Which of 12 crystals of four elements has an effective electron mass of 0.8 mₑ, within 0.1 mₑ? To find out, we calculate the effective electron mass with r2SCAN in VASP 6.6.1 for one candidate after another. We already have the band gap of every candidate from earlier calculations. These values are:

```
candidate,band gap (eV)
Ca3HfTiO7 (I4mm),2.178
Ba2CaTi3O9 (P-3m1),2.214
Si4GePbN8 (Pm),2.017
ZnCd4Se2S3 (Imm2),1.212
Sr2HfTiO6 (Pmm2),2.686
Mg4HfSnO8 (C2/m),3.821
K8SiSn3O12 (Pm),2.959
La2ScInO6 (P4/mmm),2.846
Sr2SiGeO6 (Pmma),1.696
Sb2TeSeS (Cc),1.205
Zn5HgSe2S4 (Cm),1.371
Na2SrSiS4 (I-42m),3.564
```

Among crystals of four elements, a larger band gap has mostly gone with a larger effective electron mass in earlier results. We use this to pick the next candidate.

The first candidate is ZnCd4Se2S3, whose effective electron mass comes out at 0.1 mₑ. Too low. Moving to a larger band gap, the search takes La2ScInO6, at 2.846 eV, which returns 0.8 mₑ. So this is the crystal that was looked for, and no further candidates need to be checked.